Finding the biaxial strain in the (001) plane at which Zr2Ag (I4/mmm) reaches a target density of states near the Fermi level

For Zr2Ag (I4/mmm), we look for the biaxial strain in the (001) plane that brings the density of states near the Fermi level to 0.580 states/eV per atom, allowing a deviation of 0.004 states/eV per atom, and we do so by running AM05 calculations in VASP. In answering this, we are restricted to the settings at which a run can be made, namely -0.75, 0, +0.75 and +1.5 %.

Our first run is made at 0 % and returns 0.619 states/eV per atom. We are above the target and need a second point to see which way to go. At +1.5 % the calculation gives 0.578 states/eV per atom. That falls within the tolerance, so no further runs are needed, and the search is complete after two runs.